We wish to determine the share of S replaced by Te for which CaS (rock salt) has an effective hole mass of 0.43 mₑ, allowing a tolerance of 0.01 mₑ. Each trial is a calculation with SCAN, carried out in VASP 6.6.1. Calculations are available only at the following settings: 0, 25, 50, 75 and 100 %.

At 50 %, the initial run gives 0.38 mₑ.

This value is too low. One run alone cannot show which way to go, so we next calculate at 75 %, with the result 0.37 mₑ.

Since the last step went the wrong way, we reverse direction and try 25 %. This gives 0.43 mₑ.

This value is close enough to 0.43 mₑ, and the search is complete after three runs.